Ge3N4 (P31c): finding the strain along [0001] under uniaxial stress that gives the wanted density

We want the density of Ge3N4 (P31c) to be 5.202 g/cm³, give or take 0.006 g/cm³. The setting we change is the strain along [0001] under uniaxial stress. Each run is a PBEsol calculation in Quantum ESPRESSO. The calculations can be done at 0, +1.2, +2.4 and +3.6 %. No other settings are available.

First run: at +1.2 %, we get 5.185 g/cm³. The last value was too low. Since stretching a crystal usually lowers its density, the right move is toward 0 %. The result there is 5.215 g/cm³. The settings 0 % and +1.2 % are neighbours, and the target of 5.202 g/cm³ lies between their results. Neither result is within the tolerance, though. The closest is 0 %, with 5.215 g/cm³. A straight line between the two results reaches the target at about +0.5 %.